The aim is to find which of 12 crystals that contain mercury has a formation energy of -3.064 eV/atom, within 0.060 eV/atom. The formation energy is calculated with LDA in CP2K, one candidate at a time. For each candidate, the mean nearest-neighbour distance has already been calculated. These values are given in the table that follows.

| candidate | structure | mean nearest-neighbour distance (Å) |
|---|---|---|
| Hg4SeS3 | Pmm2 | 2.5371 |
| Mg3HgF8 | Pmmm | 2.0060 |
| Cd5HgTe6 | Cm | 2.7934 |
| ZnCdHgS3 | Imm2 | 2.4138 |
| Cu2HgSiTe4 | Aem2 | 2.5662 |
| HgCdSe2 | P-4m2 | 2.6209 |
| Mg5HgS6 | P3m1 | 2.4521 |
| Hg4TeSeS2 | P3m1 | 2.5739 |
| CaHg2P2 | I4/mmm | 2.6137 |
| HgPbF6 | P4/mmm | 2.0857 |
| CdHg2Te2S | P3m1 | 2.6562 |
| MgCd2HgO4 | R3m | 2.0934 |

In earlier results for crystals that contain mercury, those with a larger mean nearest-neighbour distance mostly had a higher formation energy. The search relies on this trend when choosing candidates.

Starting with Hg4TeSeS2, the search obtains a formation energy of -0.190 eV/atom. The value exceeds the target. The next choice is Mg3HgF8, which has a smaller mean nearest-neighbour distance of 2.0060 Å, and the calculation gives -3.050 eV/atom. This is close enough to the target of -3.064 eV/atom, and the search among the crystals ends here.